The transverse strain of CdSn2O3 (C2/m) depends on the strain along [010] under uniaxial stress. We look for the strain along [010] under uniaxial stress that gives -0.629 %, within 0.060 %. For this we run r2SCAN+D3(BJ)-ATM calculations in the unnamed code. The runs are limited to -2.4, -1.2, +1.2 and +2.4 %.

At -2.4 %, the first run gives 0.584 %. The last result was too high. The next step follows from the fact that a crystal that is stretched in one direction usually shrinks across it. We therefore try +1.2 %. The run gives -0.294 %. By a straight line through the last two points, the target lies at about +2.6 %. We run at +2.4 %, the nearest setting. This gives -0.590 %. The value lies within the tolerance. We stop after three runs.

The table below lists all runs described above, in the order in which they were made.

| strain (%) | transverse strain (%) |
|---|---|
| -2.4 | 0.584 |
| 1.2 | -0.294 |
| 2.4 | -0.590 |